A band gap to order: picking from crystals that contain sulfur

One by one, 11 crystals that contain sulfur can be calculated with LDA in GPAW 26.7.0. The question is which of them has a band gap of 2.68 eV, within 0.05 eV.

The following table lists the known mean atomic mass of each candidate.

| candidate | structure | mean atomic mass (u) |
|---|---|---|
| Hg4SeS3 | P3m1 | 122.2 |
| MgS | rock salt | 28.2 |
| HfSnS4 | P-3m1 | 70.9 |
| WS3 | ReO3 type | 70.0 |
| PtS | P4_2/mmc | 113.6 |
| MgBeHgS3 | P3m1 | 55.0 |
| FeAsS | P2_1/c | 54.3 |
| Ba2GaSbS6 | Fm-3m | 65.9 |
| ZnHgTeS | R3m | 106.4 |
| Ga2SeS | P6_3mc | 62.6 |
| CuS | P6_3/mmc | 47.8 |

Among crystals that contain sulfur, a higher mean atomic mass has mostly gone with a smaller band gap in earlier results, and the search uses this to pick candidates.

1. For Ga2SeS, the first candidate, the result is 1.10 eV.
2. The value is below the target, so the next choice is MgS, with a lower mean atomic mass of 28.2 u, and it gives 2.66 eV.

This time the value, 2.66 eV for MgS, lies within tolerance, so the search stops after two runs.